In this example we search for a value of the pressure. At that value, the lattice parameter a of CsInCl4 (P4_2/nmc) should be 6.8460 Å, give or take 0.0300 Å. We use PBEsol in GPAW 26.7.0 for every run. Keep in mind that only a few settings are available. They are 0, 2, 4 and 8 GPa.

Our starting point is 0 GPa. There the calculation gives 7.1581 Å. The current value is too high. Here the physics helps, since pressure usually shortens the lattice parameters. The next setting is therefore 4 GPa. It gives 6.6877 Å. Let us use a straight line through the last two results. It suggests about 2.7 GPa. The closest setting we can run is 2 GPa. The result there is 6.8337 Å. With 6.8337 Å at 2 GPa, we are within the tolerance. So 2 GPa is our result. The search needed three runs.